## Which of the crystals that contain mercury has the target elastic constant C11?

Which of 16 crystals that contain mercury has an elastic constant C11 of 66.88 GPa, within 5.00 GPa? We calculate the elastic constant C11 one candidate at a time with LDA in GPAW.

The table below lists the volume per atom for each candidate, taken from earlier calculations.

| candidate | structure | volume per atom (Å³) |
|---|---|---|
| ZnHgSeS | P3m1 | 22.870 |
| LuHgSn | half-Heusler | 25.016 |
| TaHg3 | Cu3Au type | 18.896 |
| CdHgSeS | R3m | 25.811 |
| Ti3Hg | Cu3Au type | 16.427 |
| HgAl2Se4 | I-4 | 24.420 |
| HgS | zinc blende | 24.690 |
| ZnHg2Te3 | I-4m2 | 30.953 |
| HgTe | zinc blende | 33.226 |
| ZnHgTeSe | R3m | 27.218 |
| ZnHgS2 | P3m1 | 21.384 |
| LiHgP | half-Heusler | 18.088 |
| MgHgS2 | P3m1 | 23.262 |
| BeHgS2 | P-4m2 | 18.617 |
| NiCu2Hg | P4/mmm | 12.721 |
| HgSe | zinc blende | 27.983 |

For crystals that contain mercury, earlier calculations suggest that the volume per atom and the elastic constant C11 tend to move in opposite directions: a larger volume per atom mostly means a lower elastic constant C11. That guides which candidate to try.

To start, we calculate BeHgS2 and get 124.65 GPa. The result is too high, so the next volume per atom should be larger. HgS has 24.690 Å³. It gives 77.51 GPa. A linear estimate based on the last two results gives a volume per atom of roughly 26.059 Å³. Among those left, CdHgSeS is closest at 25.811 Å³. Its result is 88.40 GPa. The step to CdHgSeS went against expectations and away from the target. The volume per atom alone does not decide the outcome, and we continue from here. Being too high, this points towards a larger volume per atom. The candidate HgSe, with a volume per atom of 27.983 Å³, gives 67.64 GPa. With that, the crystal we were after is found, after four runs.